We searched for the thickness of a film with (110) faces that gave BaSe (rock salt) a band gap of 1.934 eV, within 0.040 eV. The calculations used PBE+D3 in CP2K. The geometries came from an earlier relaxation with PBE. The answer had to come from runs at 4.7, 9.4, 14.1 and 18.9 Å. Those were the only settings allowed.

At 4.7 Å, the first run gave 2.464 eV. The first run sat at the edge of the available settings, and its value came out too high. That left one side to search. 14.1 Å came next and gave 1.690 eV.

The target lay between the results at 4.7 Å and 14.1 Å. So we tried 9.4 Å, between them. It gave 1.941 eV. That fell within the tolerance. No further run was needed.